# Searching for a wanted gap between filled and empty levels across phosphorus-doped crystals that contain arsenic

Which of these 9 phosphorus-doped crystals that contain arsenic has a gap between filled and empty levels of 1.333 eV, to within 0.050 eV? To find out, we calculate the gap between filled and empty levels for one candidate at a time, using PBEsol in VASP 6.6.1. The following table gives one value per candidate: its distance to the site's neighbours, as found in earlier calculations.

| candidate | crystal structure | defect | mean distance to neighbours (Å) |
|---|---|---|---|
| Al2Ga2SbAs3 | C2 | P-doped, cell of 32 atoms | 2.38 |
| SbAs3Te5Se | P1 | P-doped, cell of 30 atoms | 2.80 |
| Ca4BiAs | I4mm | P-doped, cell of 30 atoms | 3.17 |
| B2SbAs | R3m | P-doped, cell of 64 atoms | 2.03 |
| SrIn2As2 | P6_3/mmc | P-doped, cell of 30 atoms | 2.64 |
| Na3AsSe3 | P2_13 | P-doped, cell of 28 atoms | 2.30 |
| Al2BAs3 | P3m1 | P-doped, cell of 24 atoms | 1.97 |
| Ag3AsS3 | R3c | P-doped, cell of 28 atoms | 2.16 |
| InAs | zinc blende | P-doped, cell of 32 atoms | 2.57 |

Earlier results for phosphorus-doped crystals that contain arsenic show that those with a larger distance to the site's neighbours mostly have a smaller gap between filled and empty levels. We can use this to guide our choice among the candidates.

The first candidate is P-doped Na3AsSe3. Its gap between filled and empty levels comes out as 1.846 eV. To bring the value down, a crystal with a larger distance to the site's neighbours is needed. P-doped SrIn2As2, with a distance to the site's neighbours of 2.64 Å, gives 0.032 eV. Joining the last two results with a straight line points to a distance to the site's neighbours near 2.40 Å. We choose P-doped Al2Ga2SbAs3, whose distance to the site's neighbours of 2.38 Å is closest, and get 0.776 eV. The search has now run its course without finding the crystal it was looking for. Based on the results and the rule we followed, the distance to the site's neighbours of that crystal should lie between 2.30 Å and 2.38 Å. The remaining candidates all lie outside this range. For reference, the closest result was that of P-doped Na3AsSe3, at 1.846 eV.